Among 9 crystals of two elements, we search for one with a density of 2.4 g/cm³, within 0.2 g/cm³. Candidates are calculated one at a time with RPBE+D3 in VASP 6.6.1.

For all candidates, the mean atomic mass is known beforehand:

| candidate | structure | mean atomic mass (u) |
|---|---|---|
| CdCl2 | R-3m | 61.10 |
| AlP | wurtzite | 28.98 |
| In2O3 | R-3c | 55.53 |
| SiC | P6_3mc | 20.05 |
| LiCl | rock salt | 21.20 |
| In2O3 | R3m | 55.53 |
| AlP | zinc blende | 28.98 |
| CdSe | wurtzite | 95.69 |
| GeS2 | P4_2/nmc | 45.58 |

For crystals of two elements, earlier results show mean atomic masses and densities rising together in most cases, and the choice of candidates follows this.

We start with LiCl, which gives 2.1 g/cm³. Too low, so we move to a higher mean atomic mass: AlP (wurtzite), with 28.98 u, gives 2.3 g/cm³. The result meets the target of 2.4 g/cm³ within tolerance, and the search ends with this crystal after two runs.